### Adjusting strain along [0001] under uniaxial stress to reach a chosen minimum direct gap in Li3As (P6_3/mmc)

Goal: a minimum direct gap of 1.623 eV (tolerance 0.010 eV) for Li3As (P6_3/mmc), by adjusting the strain along [0001] under uniaxial stress. Method: PBEsol in VASP 6.6.1. Only the settings 0, +1, +2 and +3 % are open to me for calculations.

I began with a run at 0 %, which gave 1.804 eV. Because the first result was too high at the extreme setting, only one side of the range is left to search. I took +1 % next and obtained 1.715 eV. The linear estimate from the two latest runs is +2.0 %. Taking the nearest setting, +2 %, I obtained 1.626 eV. The result lies within the tolerance of the target, so no further runs are needed.